**Finding the pressure that gives La2MnAlO6 (P4/mmm) the wanted volume per atom**

Question: at which pressure does La2MnAlO6 (P4/mmm) reach a volume per atom of 10.81 Å³, to within 0.04 Å³? The answer comes from PBEsol calculations run in VASP. We only have calculations at 0, 4, 8 and 16 GPa, so those are the settings to choose from.

We start at 0 GPa, which gives 11.02 Å³. The value so far is too high. Since pressure lowers the volume per atom, the next setting to try is 8 GPa, which gives 10.62 Å³. Going by a straight line through the last two runs, the target should be at about 4.2 GPa. Running at the nearest setting, 4 GPa, gives 10.81 Å³. This is close enough to the target of 10.81 Å³, and the search ends after three runs.